Target: a band gap of 2.28 eV for MgSe (zinc blende), within 0.10 eV. The setting to vary is the share of Mg replaced by Cd. All runs use PBEsol in VASP 6.6.1. Settings are fixed in advance. They are 0, 25, 50, 75 and 100 %, and runs are possible at these only.

At 0 %, the first calculation gives 2.52 eV. Run one sat at the edge of the available settings. It came out too high. The remaining candidates all lie on one side. Next is 25 %. Its value is 1.93 eV. Settings 0 % and 25 % are adjacent. One result lies above 2.28 eV and the other below. Neither falls within the tolerance. The search stops here. The nearest result is 2.52 eV, from 0 %. A straight-line estimate for the target is about 10 %.